Band gap of Cd2PbF6 (I4/mmm) versus biaxial strain in the (001) plane: search for a target value

The band gap of Cd2PbF6 (I4/mmm) should reach 2.482 eV, within 0.020 eV. The biaxial strain in the (001) plane needed for this is found by PBE calculations in VASP 6.6.1. Calculations are available only at -1.5, 0, +1.5 and +3 %.

At 0 %, the first run yields 2.593 eV. Since the value is too high and one point gives no direction, -1.5 % is tried next, giving 2.688 eV. A linear estimate from the last two runs gives about +1.8 %. The closest setting available is +1.5 %, which yields 2.486 eV. This is within tolerance of the target, 2.482 eV, and the search ends after three runs.